For Cu3PtSn4 (P2/m), which biaxial strain in the (010) plane brings the strain normal to the plane to -2.2 %? We accept a result within 0.2 %. Calculations are done with PBE, using the unnamed code. The available settings are -2, -1, +1 and +2 %. No other values can be run.

The search begins at +1 %, where the value is -1.2 %. We try +2 % next, because the value is too high and a crystal that is stretched in a plane usually gets thinner across it. The run gives -2.3 %. That is close enough to -2.2 %. We stop here. Between the runs, an interpolation puts exactly -2.2 % at about +1.91 %.